The aim was to find the biaxial strain in the (001) plane at which the Fermi velocity of Pt2Si (I4/mmm) reached 9.24 ×10⁵ m/s, within 0.09 ×10⁵ m/s. Each run was a PBE calculation in FLEUR. The structures used here had first been relaxed with PBEsol. Only -1, -0.5, 0, +0.5 and +1 % were available as settings for the runs.

The search began at 0 %, which gave 10.52 ×10⁵ m/s. The result lay above the target, and a second point was needed to find the direction. At +0.5 % the value was 10.04 ×10⁵ m/s. A linear estimate from the last two runs put the target at about +1.33 %, so the next run was at +1 %, the closest setting available. It gave 9.18 ×10⁵ m/s. Since this lay within the tolerance, the search was complete.